Problem: at which thickness of a film with (001) faces does the minimum direct gap of CO2 (P4_12_12) reach 5.45 eV, within 0.02 eV? I answer this with WC calculations in SIESTA. For the calculations, I am limited to 4.2, 7.1, 9.9 and 12.7 Å.

The first run, at 9.9 Å, gives 5.39 eV.
Too low. I need a second run to see which way to move, and at 12.7 Å I obtain 5.44 eV.
This satisfies the tolerance, so no further run is needed.